### Screening films with (001) faces for a chosen maximum atomic spin moment

Among 10 films with (001) faces, I want the one whose maximum atomic spin moment comes to 0.75 μB within 0.08 μB. The maximum atomic spin moment is calculated with PBE in FLEUR, candidate by candidate.

Table of density of states near the Fermi level for the candidates, taken from earlier calculations:

```
candidate      crystal structure                     film  DOS within 0.2 eV of the Fermi level (states/eV per atom)
Fe2Au3(001)                    –  10 Å, Fe at the surface                                                        1.1
AlCo2Ru2(001)                  –   7 Å, Co at the surface                                                        1.5
Fe4Ni(001)                I4/mmm                   21.3 Å                                                        1.0
Ni(001)                      fcc                   19.3 Å                                                        1.7
Mn2As(001)                P4/nmm                   12.6 Å                                                        1.0
Fe(001)                      bcc                    7.1 Å                                                        1.1
GdN(001)                       –  10 Å, Gd at the surface                                                        0.0
Ta2Fe(001)                     –  10 Å, Fe at the surface                                                        1.6
Co(001)                      fcc                   15.8 Å                                                        1.2
Co2Ni3H5(001)                  –   9 Å, Co at the surface                                                        0.8
```

In earlier results for films with (001) faces, densities of states near the Fermi level and maximum atomic spin moments mostly move in opposite directions, a higher density of states near the Fermi level with a smaller maximum atomic spin moment. That guides which candidate I try.

For Fe(001), the first candidate, the maximum atomic spin moment is 2.97 μB. Too high. I switch to a higher density of states near the Fermi level, choosing Ni(001) at 1.7 states/eV per atom: 0.76 μB. This is the crystal I was looking for, and the search ends after two runs.